Among 11 crystals of space group C2/m, one with a volume per atom of 16.32 Å³, within 0.30 Å³, is sought. Calculations use CHGNet 0.3.0 in the chgnet package, for one candidate at a time. The known mean atomic mass of the candidates is as follows.

```json
[
  {"candidate": "In2O3", "mean atomic mass (u)": 56},
  {"candidate": "FeNi", "mean atomic mass (u)": 57},
  {"candidate": "Ti4CrMoN6", "mean atomic mass (u)": 35},
  {"candidate": "ZrHfN2", "mean atomic mass (u)": 74},
  {"candidate": "TaW6", "mean atomic mass (u)": 183},
  {"candidate": "Sc2AlIn2N5", "mean atomic mass (u)": 42},
  {"candidate": "Si3GeO8", "mean atomic mass (u)": 24},
  {"candidate": "Ti2VCN2", "mean atomic mass (u)": 31},
  {"candidate": "Ba2TaBiO6", "mean atomic mass (u)": 76},
  {"candidate": "Ge", "mean atomic mass (u)": 73},
  {"candidate": "ZrHfTi2O8", "mean atomic mass (u)": 41}
]
```

Among crystals of space group C2/m, earlier results link a higher mean atomic mass to a larger volume per atom in most cases. This guides the search.

The first candidate is FeNi. Its volume per atom comes out at 11.20 Å³.

Since the result is too low, Ba2TaBiO6 comes next. Its mean atomic mass of 76 u is higher. The calculation gives 16.29 Å³.

The crystal matches the target within the tolerance. The search ends.